I am looking for a crystal among 15 crystals of space group P3m1 whose mean nearest-neighbour distance is 2.688 Å, give or take 0.040 Å. Each candidate is calculated separately with PBEsol in VASP 6.6.1. The mean atomic mass is already known for every candidate and is listed below.

| candidate | mean atomic mass (u) |
|---|---|
| BaSrPt2AsP | 120.17 |
| Si3PbC4 | 42.44 |
| MgHgS2 | 72.25 |
| Ga3Sb3As2N4 | 65.03 |
| Ca2BiCl | 81.15 |
| Ga4As3N | 64.71 |
| Cd2HgTe3 | 134.70 |
| Ta2WCN2 | 97.63 |
| GdYO3 | 58.83 |
| SrInCdSb2 | 111.67 |
| Nb3VC2N2 | 47.71 |
| MgZnGeO3 | 35.05 |
| Ga2BP3 | 40.53 |
| MgZn3S4 | 43.59 |
| NiCuPt | 105.77 |

Earlier results for crystals of space group P3m1 show that those with a higher mean atomic mass mostly have a larger mean nearest-neighbour distance. I used this to guide the choice.

Starting with Cd2HgTe3, I obtain a mean nearest-neighbour distance of 2.814 Å.

Above the target, so next comes BaSrPt2AsP, whose mean atomic mass is lower at 120.17 u. It gives 2.713 Å.

The result meets the target value 2.688 Å, so this is the crystal I was looking for.